Among 8 crystals of space group R3c that contain oxygen, a crystal is sought whose band gap is 3.80 eV, to within 0.10 eV. For this purpose the band gap is calculated candidate by candidate with LDA using GPAW 26.7.0. The table below lists the volume per atom of the candidates, as obtained in earlier calculations.

```json
[
  {"candidate": "LiTaO3", "volume per atom (Å³)": 10.22},
  {"candidate": "LuAlO3", "volume per atom (Å³)": 9.77},
  {"candidate": "ScGaO3", "volume per atom (Å³)": 10.39},
  {"candidate": "NaSbO3", "volume per atom (Å³)": 11.08},
  {"candidate": "GaInO3", "volume per atom (Å³)": 10.81},
  {"candidate": "LiNbO3", "volume per atom (Å³)": 10.15},
  {"candidate": "ZnSnO3", "volume per atom (Å³)": 10.83},
  {"candidate": "NaBiO3", "volume per atom (Å³)": 12.69}
]
```

Among crystals of space group R3c that contain oxygen, earlier results indicate that the band gap is mostly smaller where the volume per atom is larger. The candidates are selected with this in mind.

The search begins with NaBiO3, and its band gap is found to be 0.72 eV. This result is too low, so a crystal with a smaller volume per atom is taken next: ZnSnO3, with a volume per atom of 10.83 Å³. It gives 1.54 eV. A crystal with a smaller volume per atom is needed because the last value is too low. The choice falls on LuAlO3 (volume per atom 9.77 Å³), which gives 5.28 eV. A straight line through the last two results places the target at a volume per atom of about 10.19 Å³. Of the candidates left, LiTaO3 comes nearest, with 10.22 Å³, and it gives 3.84 eV. The result lies within the tolerance of the target, so this is the crystal that was looked for, and the search is concluded after four runs.